Calculations with PBE, performed in the unnamed plane-wave code, are used to determine the pressure at which Ge2Sb2Te5 (P-3m1) attains a density of 8.8 g/cm³, within 0.1 g/cm³. Calculations can be carried out only at the following settings: 0, 0.9, 2.1, 4.5, 9, 15, 22.5 and 30 GPa.

Starting at 0 GPa, the calculation gives 6.1 g/cm³.

At this stage the result was too low. It is known that pressure raises the density. Accordingly, the search moved to 9 GPa, where the calculated value was 7.2 g/cm³.

A linear estimate from the last two runs places the target near 22.09 GPa. The closest available setting is 22.5 GPa, which gives 8.4 g/cm³.

Drawing a straight line through the two latest results gives about 27.00 GPa for the target. The run is made at 30 GPa, the nearest available setting, and yields 8.8 g/cm³.

This result lies within the tolerance, and the search ended.